I want to find the share of Ge replaced by Si at which the density of GeO2 (Pbcn) reaches 5.9 g/cm³, within 0.1 g/cm³, using r2SCAN calculations in VASP 6.6.1. My runs have to be done at one of 0, 25, 50, 75 and 100 %.

First setting tried: 50 %. Result: 5.4 g/cm³. Below target. One run is not enough to choose a direction, so next is 25 %, giving 5.9 g/cm³. Good enough: the result is within tolerance, and I made two runs in total.